Among 9 crystals that contain oxygen, we want one with a refractive index of 2.337, give or take 0.030. The calculations use PBEsol+U in VASP 6.6.1 and treat one candidate per run. All structures were first relaxed with r2SCAN and then used as they were.

The following table gives the band gap for each candidate, as obtained in earlier calculations.

\begin{tabular}{lr}
\hline
candidate & band gap (eV) \\
\hline
Ba2HfTiO6 (Fm-3m) & 2.68 \\
BaTiO3 (Amm2) & 2.69 \\
Na2WO4 (spinel) & 5.03 \\
BaTiO3 (P4mm) & 2.17 \\
SrZn2O3 (Immm) & 1.81 \\
Ba2TiSnO6 (Fm-3m) & 2.91 \\
SrTiO3 (cubic perovskite) & 2.34 \\
Na4WMoO8 (F-43m) & 4.77 \\
VGa3O7 (R3m) & 3.61 \\
\hline
\end{tabular}

Among crystals that contain oxygen, a larger band gap has mostly gone with a lower refractive index in earlier results, and the search uses this to choose the next candidate.

The first candidate is SrTiO3, and its refractive index comes out as 2.373.

The target lies below this result, so the search continues with Ba2HfTiO6, which has a larger band gap of 2.68 eV. It yields 2.314.

Since this matches 2.337 within the tolerance, the search ends with this crystal.